### Finding the right biaxial strain in the (100) plane for a chosen mean nearest-neighbour distance in AlBN2 (Cm)

We want the biaxial strain in the (100) plane at which AlBN2 (Cm) has a mean nearest-neighbour distance of 1.592 Å, to within 0.001 Å, and we find it with PBEsol calculations in VASP 6.6.1. The choice is limited to the settings that can actually be calculated, namely -1.6, -0.8, 0, +0.8 and +1.6 %.

To begin with, a run at 0 % gives 1.587 Å.
The value so far is too low. Since stretching a crystal usually moves its atoms apart, the next setting to try is +0.8 %, which gives 1.592 Å.
This is close enough to the target of 1.592 Å, and the search stops.